## Finding the strain along [110] under uniaxial stress that gives ZrSO (P4/nmm) a target band gap

To find the strain along [110] under uniaxial stress that brings the band gap of ZrSO (P4/nmm) to 1.245 eV (within 0.004 eV), I ran a series of r2SCAN calculations in VASP 6.6.1. For this I'm restricted to runs at 0, +1, +2 and +3 %.

First I tried +3 %. That gives 1.273 eV.

With the first run placed at one end of the range of settings and its result too high, all remaining candidates lie on a single side. Among them, +1 % comes next, and it gives 1.214 eV.

The straight line through the last two results hits the target around +2.1 %. The closest setting is +2 %, and that gives 1.243 eV.

That falls inside the tolerance, and the search took three runs in total.